Problem: at which biaxial strain in the (0001) plane does the in-plane stress of TiS2 (CdI2 type) reach 4.826 GPa, within 0.500 GPa? I answer this with PBE+D3(BJ) calculations in VASP 6.6.1. I can only carry out calculations at -3, -1.5, +1.5 and +3 % and at no other setting.

At −1.5 % I obtain −2.705 GPa. With the value too low, I use the fact that more stretching needs more tensile stress and pick +1.5 % next. This gives 2.443 GPa. I draw a straight line through the last two results. It meets the target near +2.9 %, so I run at +3 %, the closest setting, and get 4.680 GPa. That is close enough to the target of 4.826 GPa, and I stop.

All runs from the steps above are listed below in the order I made them.

| strain (%) | in-plane stress (GPa) |
|---|---|
| −1.5 | −2.705 |
| 1.5 | 2.443 |
| 3 | 4.680 |